We go through 12 films that contain oxygen one at a time, computing the ionisation energy with PBEsol in GPAW, until one lands within 0.070 eV of 6.548 eV. Below, the table gives each candidate with its band gap from earlier calculations.

\begin{tabular}{lrrr}
\hline
candidate & crystal structure & film & band gap (eV) \\
\hline
TaAlO4(110) & I4\_1md & 4.6 Å & 3.942 \\
HfGeO4(100) & I-4m2 & 3.8 Å & 3.227 \\
HfTiO4(100) & P2\_1 & 14.6 Å & 2.307 \\
Si2N2O(010) & Cmc2\_1 & 8.3 Å & 3.026 \\
MgZn2O3(010) & Imm2 & 14.5 Å & 1.579 \\
SrCaTi2O6(100) & I-42m & 8.1 Å & 2.481 \\
SrO(110) & rock salt & 3.6 Å & 1.935 \\
Cd2As2SO6(110) & – & 11 Å, S at the surface & 1.881 \\
ZrHfO4(010) & Pc & 10.5 Å & 3.905 \\
BiVO4(001) & I4\_1/a & 8.7 Å & 1.875 \\
CaSeO4(001) & I4\_1/a & 8.7 Å & 3.556 \\
SiGeO4(100) & Cmmm & 6.1 Å & 3.277 \\
\hline
\end{tabular}

Among films that contain oxygen, a larger band gap mostly goes with a higher ionisation energy, according to earlier results. The search uses this to pick candidates.

1. We start with TaAlO4(110) and get 8.034 eV.
2. The result lies above the target. Next is Si2N2O(010), whose band gap is smaller (3.026 eV), and it yields 6.579 eV.

That matches 6.548 eV, and the search ends with this crystal after two runs.